The question is which of 12 crystals of four elements reaches a minimum direct gap of 2.120 eV, with a tolerance of 0.100 eV. PBE calculations in Quantum ESPRESSO 7.5 test one candidate at a time. The following values of formation energy for the candidates come from earlier calculations.

```json
[
  {"candidate": "K3Ta2NbO9 (P-3m1)", "formation energy (eV/atom)": -2.62},
  {"candidate": "LiYZr2O6 (Amm2)", "formation energy (eV/atom)": -3.09},
  {"candidate": "BaIn2SbP (P6_3mc)", "formation energy (eV/atom)": -0.52},
  {"candidate": "Zn6SnTe6Se (Cm)", "formation energy (eV/atom)": -0.37},
  {"candidate": "CsAuC2N2 (R-3)", "formation energy (eV/atom)": -0.14},
  {"candidate": "SrLi3InTe4 (P-43m)", "formation energy (eV/atom)": -0.76},
  {"candidate": "Ba2LaTaO6 (R-3)", "formation energy (eV/atom)": -3.08},
  {"candidate": "BaHfAl2O6 (Imm2)", "formation energy (eV/atom)": -2.90},
  {"candidate": "ScTaGe2O6 (Fm-3m)", "formation energy (eV/atom)": -1.99},
  {"candidate": "AlGa2In3N6 (Cm)", "formation energy (eV/atom)": -0.27},
  {"candidate": "Al3InAs2P2 (Fmm2)", "formation energy (eV/atom)": -0.47},
  {"candidate": "Zn4TeSeS2 (Cm)", "formation energy (eV/atom)": -0.66}
]
```

Earlier results for crystals of four elements link formation energy and minimum direct gap: where the formation energy is higher, the minimum direct gap is mostly smaller. This rule guides the search.

Zn4TeSeS2 comes first. Its minimum direct gap is 0.923 eV. That is too low, so a crystal with a lower formation energy comes next: ScTaGe2O6, with −1.99 eV/atom. It gives 1.641 eV. A linear estimate puts the target near a formation energy of −2.88 eV/atom, so BaHfAl2O6, the nearest remaining at −2.90 eV/atom, comes next. The result is 3.943 eV. That lies above the target. Choosing a higher formation energy leads to K3Ta2NbO9, at −2.62 eV/atom, which gives 2.108 eV. This crystal meets the target within the tolerance, which ends the search.